Our goal here is a volume per atom of 15.463 Å³ for Ti5Ge3 (P6_3/mcm), within 0.030 Å³. We vary the biaxial strain in the (11-20) plane and calculate each setting with PBEsol in GPAW. We can only run calculations at -3, -2, -1 and 0 %, so those are the settings we have to work with.

We start at 0 % and get 15.682 Å³.
Right now we are too high. Here the physics helps: stretching a crystal usually gives it more volume. That points us to -2 %, which gives 15.263 Å³.
If we draw a straight line through the last two points, it reaches the target near -1.0 %. We run the closest available setting, -1 %, and get 15.471 Å³.
This one lands close enough to 15.463 Å³, inside the tolerance, and the search ends.

The table below lists every run from above, in the order we ran them.

| strain (%) | volume per atom (Å³) |
|---|---|
| 0 | 15.682 |
| -2 | 15.263 |
| -1 | 15.471 |